Searching copper-doped crystals that contain silicon for a target substitution energy

Which of 10 copper-doped crystals that contain silicon has a substitution energy of 1.33 eV, within 0.04 eV? The substitution energy is calculated with PBE in the unnamed code, one candidate at a time. The table below collects the distance to the site's neighbours for every candidate, as found in earlier calculations.

| candidate | crystal structure | defect | mean distance to neighbours (Å) |
|---|---|---|---|
| CoNi3Si8 | Cmmm | Cu-doped, cell of 24 atoms | 2.4090 |
| Pt4Si3Ge | Pm | Cu-doped, cell of 32 atoms | 2.6956 |
| CoPtSi2 | Pmc2_1 | Cu-doped, cell of 32 atoms | 2.5662 |
| Co2Ni2Si7Ge | Fmm2 | Cu-doped, cell of 24 atoms | 2.4494 |
| Ti3NbSi2Ge2 | Pm | Cu-doped, cell of 32 atoms | 2.7958 |
| CoSi2 | fluorite | Cu-doped, cell of 24 atoms | 2.4034 |
| NiSi2 | fluorite | Cu-doped, cell of 24 atoms | 2.4124 |
| NiPdPt2Si4 | Pm | Cu-doped, cell of 32 atoms | 2.6274 |
| Co3NiSi8 | I4/mmm | Cu-doped, cell of 48 atoms | 2.3962 |
| NiPtSi2 | Pmc2_1 | Cu-doped, cell of 32 atoms | 2.5797 |

The choice is guided by a trend seen earlier for copper-doped crystals that contain silicon. Those with a larger distance to the site's neighbours mostly show a lower substitution energy.

First calculated: Cu-doped Co3NiSi8, giving 1.40 eV.

Since the value lies above the target, we take Cu-doped CoNi3Si8, whose distance to the site's neighbours is larger at 2.4090 Å. Its result is 1.88 eV.

The calculation for Cu-doped CoNi3Si8 moved away from the target. The distance to the site's neighbours does not decide everything, and the search continues from here. Since the value lies above the target, we take Cu-doped NiPtSi2, whose distance to the site's neighbours is larger at 2.5797 Å. Its result is 1.35 eV.

The result is within the tolerance. This is the crystal we were searching for.